We want the strain along [001] under uniaxial stress at which TaNO (P2_1/c) has a density of 10.812 g/cm³, give or take 0.010 g/cm³. The runs below use PBE in SIESTA 5.4.2. Only the following settings are available for the runs: -3.6, -2.4, -1.2 and 0 %.

The first run, at 0 %, gives 10.737 g/cm³.

At this point the result is too low. The physics helps here: stretching a crystal usually lowers its density. So -2.4 % is the sensible next step, and it returns 10.875 g/cm³.

The linear estimate through the last two runs is about -1.3 %. Running the nearest setting, -1.2 %, gives 10.806 g/cm³.

That meets the target within the tolerance, and the search ends here.

For reference, here are all the runs described above, in the order they were made:

```
strain (%)  density (g/cm³)
0                    10.737
-2.4                 10.875
-1.2                 10.806
```